# Control of the density of Cd3Sn3B2C2 (P-6m2) through the biaxial strain in the (0001) plane

This section determines the biaxial strain in the (0001) plane at which Cd3Sn3B2C2 (P-6m2) has a density of 6.67 g/cm³, to within 0.01 g/cm³, using SevenNet-l3i5 calculations in SevenNet 0.13.0. I could run the calculations only at the following settings: -0.8, 0, +0.8 and +1.6 %.

At 0 %, the first calculation yielded 6.73 g/cm³. It is known that stretching a crystal usually lowers its density. Because the current value was too high, this pointed to +1.6 % as the next setting, and the run there gave 6.61 g/cm³. A linear estimate from the last two results puts the target near +0.80 %. I used the closest available setting, +0.8 %, which gave 6.67 g/cm³. With this value inside the tolerance, I ended the search, having made three runs.